## Search among crystals of two elements for a target minimum direct gap

Among 12 crystals of two elements, one with a minimum direct gap of 4.9 eV, within 0.2 eV, was sought. Each candidate was calculated in turn with r2SCAN in VASP. The candidates, with their mean nearest-neighbour distance from earlier calculations, were as follows.

\begin{tabular}{lr}
\hline
candidate & mean nearest-neighbour distance (Å) \\
\hline
GeS2 (P6\_222) & 2.23 \\
K2O (rutile) & 2.65 \\
CO2 (P6\_222) & 1.39 \\
GeO2 (Pccn) & 1.73 \\
GeS2 (P4\_12\_12) & 2.21 \\
Sc2Se3 (R-3c) & 2.68 \\
ZrO2 (Pca2\_1) & 2.07 \\
SiSn (wurtzite) & 2.60 \\
BAs (R-3m) & 1.91 \\
CdF2 (rutile) & 2.22 \\
Li3Bi (Fm-3m) & 2.91 \\
ZrO2 (P2\_1/c) & 2.09 \\
\hline
\end{tabular}

Among crystals of two elements, earlier results had shown that the minimum direct gap was mostly smaller where the mean nearest-neighbour distance was larger. The candidates were picked with this in mind. The search began with K2O, which gave 1.0 eV. The result was too low. Next came GeO2, with a smaller mean nearest-neighbour distance of 1.73 Å, which gave 3.9 eV. Drawing a straight line through the last two results gave a mean nearest-neighbour distance of about 1.41 Å. CO2, at 1.39 Å, was closest among those left and gave 7.0 eV. Search stopped after three runs. The results and the guiding rule placed the mean nearest-neighbour distance of the wanted crystal between 1.39 Å and 1.73 Å. No candidate left untried had a mean nearest-neighbour distance in that interval. Closest result: GeO2, with 3.9 eV.